**Search over pressure for a target mean nearest-neighbour distance in TiTaSi2 (Pm)**

At which pressure does the mean nearest-neighbour distance of TiTaSi2 (Pm) come to 2.551 Å, within 0.002 Å? Calculations with PBE in the unnamed plane-wave code are used to answer this. The available settings were limited to 0, 2.5, 5 and 7.5 GPa.

A first run is made at 5 GPa and gives 2.560 Å.

The value so far is too high. Since pressure usually brings the atoms closer together, the next setting is 7.5 GPa, which gives 2.550 Å. With this value inside the tolerance, the search stops after two runs.